The task is to find the biaxial strain in the (001) plane at which the basal-plane Drude plasma energy of V (bcc) reaches 8.27 eV, within 0.01 eV. We answer this with r2SCAN calculations in the unnamed code. The workflow can run calculations only at -1, -0.5, +0.5 and +1 %.

A first run at +0.5 % yields 8.13 eV.

The value is too low. With only one run we cannot tell the direction, so we try −0.5 % next and get 8.27 eV. That is close enough to 8.27 eV to fall within the tolerance, and the search stops after two runs.